The task is to find which of 12 crystals that contain magnesium has a band gap of 4.28 eV, within 0.10 eV. We calculate the band gap for one candidate at a time with PBE in Quantum ESPRESSO.

The table below lists the formation energy of each candidate, taken from earlier calculations.

```
candidate	structure	formation energy (eV/atom)
MgZrB2O6	R-3	-2.804
Mg4Zn3O7	Imm2	-2.085
MgMn3Cu2O8	R-3m	-1.596
MgCd2SnO4	Amm2	-1.336
Mg2ZnGeO4	R3m	-1.780
MgGa2SiO6	P-6m2	-1.962
Mg2Cd3SeS4	R3m	-0.927
MgNi3C	Pm-3m	-0.166
YMg2NbO6	Cc	-2.855
MgZn2O3	P6_3mc	-1.822
Mg5ZnO6	Cmmm	-2.458
Mg2ZnCdO4	Pm	-1.886
```

The choice is guided by what earlier results show for crystals that contain magnesium: where the formation energy is higher, the band gap is mostly smaller. For MgNi3C, the first crystal we try, the result is 0.00 eV. That is too low, so we move to a crystal with a lower formation energy: MgZrB2O6, at −2.804 eV/atom. It gives 4.25 eV. Its value is close enough to 4.28 eV, which makes it the crystal we wanted. The search took two runs.